At what thickness of a film with (10-10) faces does the minimum direct gap of InAs (wurtzite) reach 0.51 eV, to within 0.06 eV? We answer this with calculations using WC in SIESTA. All geometries were taken from earlier relaxations with PBEsol. It should be borne in mind that the computations are limited to 3.7, 7.5, 11.2 and 14.9 Å.

We begin at 3.7 Å and obtain 1.59 eV.

The opening run, at an extreme setting, gave too high a value. That leaves settings on a single side. Next is 7.5 Å, with a result of 0.92 eV.

The direction was correct but the distance too small, so 11.2 Å comes next, giving 0.67 eV.

The last step went the right way but not far enough, so we go further, to 14.9 Å. This gives 0.49 eV.

The value is now close enough to 0.51 eV, and no further runs are needed.